Among 13 crystals of two elements, which has a density of 8.034 g/cm³, within 0.200 g/cm³? We calculate the density for one candidate after another with optB88-vdW in SIESTA.

The mean atomic mass is already known for each candidate:

```
candidate    structure  mean atomic mass (u)
MgCl2             R-3m                    32
PbO        zinc blende                   112
AlSe               R3m                    53
PtGe              Pnma                   134
BiF5          P6_3/mmc                    51
WS2           P6_3/mmc                    83
Ti2Mo3            R-3m                    77
TiZn3       Cu3Au type                    61
CoSi2         fluorite                    38
ZnSn             I-4m2                    92
FeO           P4_2/mmc                    36
VSi2            I4/mmm                    36
CdCl2             R-3m                    61
```

Among crystals of two elements, a higher mean atomic mass mostly goes with a higher density, according to earlier results. The search uses this rule.

A first calculation, for TiZn3, yields a density of 6.829 g/cm³. The result falls short of the target. We therefore choose WS2, whose mean atomic mass is higher (83 u), and obtain 7.441 g/cm³. From the last two results, a linear estimate gives a mean atomic mass of roughly 104 u. Among the candidates left, PbO is nearest with 112 u. The result is 8.053 g/cm³. The search therefore ends with this crystal.